For NbP (I4_1md), we seek the share of P replaced by As giving a lattice parameter c of 11.3848 Å, with a tolerance of 0.0200 Å, from PET-OMAD-S calculations carried out in UPET. Calculations are available only at 0, 25, 62.5, 87.5 and 100 %.

The calculation at 87.5 %, the starting point, gives 11.5668 Å. The value is too high. One run cannot indicate the direction, so we add a second run at 100 %, which gives 11.5963 Å. Drawing a straight line through the last two results gives about 10 % for the target. At 0 %, the nearest setting available, the result is 11.2882 Å. A straight line through the last two runs reaches the target at about 31 %. The nearest available setting, 25 %, gives 11.3851 Å. This result lies within the tolerance, which ends the search after four runs.